## Matching a target transverse speed of sound within a set of crystals of space group R3m that contain nitrogen

Calculations with PET-MAD-S 1.6, performed in UPET for one candidate at a time, are used to find which of 15 crystals of space group R3m that contain nitrogen has a transverse speed of sound of 3.84 km/s to within 0.07 km/s.

The candidates are listed below together with their mean atomic mass, which is known beforehand.

```
candidate	mean atomic mass (u)
AlGa4As3N2	55.9
Y2ScAlN4	38.2
Ga3In2As4N	75.3
Zr2HfNb2N5	61.7
HfMoCN	75.1
ZrHfN2	74.4
HfMoSiN	79.1
HfTiSiN	67.1
Zr4HfCN4	61.1
ZnGeN2	41.5
Ti4MoC2N3	35.3
ZnSiN2	30.4
HfTiN2	63.6
ZrGe2N4	41.8
HfNb2V2N5	53.6
```

For crystals of space group R3m that contain nitrogen, earlier results indicate that the transverse speed of sound is mostly lower where the mean atomic mass is higher. This trend is used to choose the next candidate. The search begins with AlGa4As3N2, which gives 3.06 km/s. Since the result is too low, the search moves to a lower mean atomic mass. The candidate Y2ScAlN4, whose mean atomic mass is 38.2 u, gives 4.50 km/s. A straight line through the last two results puts the target at a mean atomic mass of about 46.3 u. Of the remaining candidates, ZrGe2N4 comes closest, at 41.8 u, and gives 3.73 km/s. A linear estimate from the two latest results gives a mean atomic mass of approximately 41.3 u. Of the candidates not yet calculated, ZnGeN2 lies nearest at 41.5 u, and it yields 3.85 km/s. The search among the crystals is therefore complete, with this crystal meeting the target of 3.84 km/s.